This search goes through 12 crystals of space group C2, calculating one band gap at a time with PBE in VASP, until one comes within 0.10 eV of 2.70 eV.

For each candidate we already have the formation energy from previous calculations:

| candidate | formation energy (eV/atom) |
|---|---|
| SiGe3O8 | −1.905 |
| TiTa3Si6Ge2 | −0.396 |
| Pb6Te3Se2S | −0.464 |
| In2Cu2Se3S | −0.451 |
| VCo2Ni2Mo | −0.087 |
| TiNbSi2Ge2 | −0.441 |
| Si2CO6 | −2.125 |
| GaInTeS | −0.344 |
| Zr3SiGe2N8 | −0.783 |
| LiScAs2O7 | −1.941 |
| Y2Sc3AlN6 | −1.609 |
| In2AsP | −0.232 |

We can narrow the search with a trend seen in earlier results for crystals of space group C2: those with a higher formation energy mostly have a smaller band gap.

A first calculation for Y2Sc3AlN6 gives 0.49 eV.

Since the result is below the target, we look for a lower formation energy. Si2CO6, at −2.125 eV/atom, gives 6.10 eV.

Drawing a straight line through the previous two points, the target should be near a formation energy of −1.812 eV/atom. The nearest remaining candidate is SiGe3O8, at −1.905 eV/atom, which gives 3.60 eV.

After three runs, the search ends without a match. From the results so far and the rule that guided the search, the crystal we are looking for should have a formation energy between −1.905 eV/atom and −1.609 eV/atom. However, none of the untried candidates falls in that range. The closest result was that of SiGe3O8, at 3.60 eV.